### The biaxial strain in the (001) plane that gives AlGaIn2Sb4 (Fmm2) a chosen volume per atom

The target is a volume per atom of 32.967 Å³ for AlGaIn2Sb4 (Fmm2), within 0.050 Å³. The setting to vary is biaxial strain in the (001) plane. Each run uses PBE in VASP 6.6.1. The settings at which a calculation may be performed are restricted to -1.5, -0.75, 0, +0.75 and +1.5 %.

The first run is at 0 %. It gives 33.201 Å³. So far the result was too high. It is known that stretching a crystal usually gives it more volume. That pointed to −1.5 % as the next setting. The run gave 32.709 Å³.

A linear estimate from the last two runs points to about −0.71 %. The run at −0.75 % is the nearest possible. Its value is 32.975 Å³. This result is within the tolerance. In total the search used three runs.